The aim is to find the strain along [1-100] under uniaxial stress at which the transverse strain of CuRhO2 (R-3m) reaches 0.26 %, within 0.05 %. This is determined by calculations with PBEsol in GPAW. The runs are restricted to the settings -1.6, -0.8, +0.8 and +1.6 %.

The first setting tested was +1.6 %, giving −0.46 %. As the result is too low and a crystal that is stretched in one direction usually shrinks across it, the search was moved accordingly. With −0.8 %, 0.23 % was obtained. With this result inside the tolerance, the search was concluded after two runs.